Volume per atom of TaGeSnC (P3m1) as a function of pressure

For TaGeSnC (P3m1), we look for the pressure that brings the volume per atom to 16.905 Å³, to within 0.100 Å³, using PET-MAD-S 1.6 calculations in UPET 0.3.1. For this, the options are 0, 3, 6 and 12 GPa, with nothing outside that list.

The search opens with a run at 0 GPa. The result is 18.879 Å³. The current value is too high. It is known that pressure lowers the volume per atom, so 6 GPa is the sensible next setting. It gives 17.792 Å³. Using a straight line through the two latest runs, the estimate is about 10.9 GPa. The nearest setting available is 12 GPa. Result: 16.972 Å³. This is close enough to 16.905 Å³, and the search ends.